Here I looked for the strain along [010] under uniaxial stress that gives Si3Ge3SnC (Cm) a uniaxial stress of 0.88 GPa, allowing a deviation of 0.20 GPa. All runs used PBE in GPAW 26.7.0. One thing to be aware of is that the setting cannot be varied freely. Runs are possible at -1.5, -0.75, +0.75 and +1.5 % and at no other values.

Starting at +1.5 %, the value is 1.88 GPa.
The current result is too high, and more stretching needs more tensile stress. Putting those two together, the next setting to try was +0.75 %. It gave 0.96 GPa.
That is close enough to 0.88 GPa, so no further runs were needed.